At which strain along [110] under uniaxial stress does the transverse strain of TiNbN2 (P4/mmm) come to 0.16 %, within 0.02 %? The question was answered with PBE calculations carried out in CP2K. Runs are available at -1, -0.5, +0.5 and +1 % and at no other settings, which means the setting in question can only be one of these.

At -0.5 %, the first value obtained is 0.08 %.

It is known that a crystal that is stretched in one direction usually shrinks across it. With the current value too low, this pointed the search toward -1 %, and the run there gave 0.16 %. The target of 0.16 % is reached at -1 %, which gives 0.16 %, after two runs.